## The in-plane stress of InAs (wurtzite) as a function of biaxial strain in the (11-20) plane

To establish the biaxial strain in the (11-20) plane that gives InAs (wurtzite) an in-plane stress of -0.83 GPa, within 0.10 GPa, a series of GFN1-xTB calculations is run in tblite. Calculations are available only at -2.4, -1.2, +1.2 and +2.4 %.

The first run, at -2.4 %, gives -1.14 GPa. The value obtained so far is too low. Since more stretching needs more tensile stress, the next setting is +1.2 %, which gives 0.90 GPa. With the target enclosed by the runs at -2.4 % and +1.2 %, the next calculation is placed between them, at -1.2 %. It yields -0.85 GPa. The value is thus close enough to the target of -0.83 GPa, and the search concludes. By interpolation between the runs, the exact target of -0.83 GPa would correspond to about -1.17 %.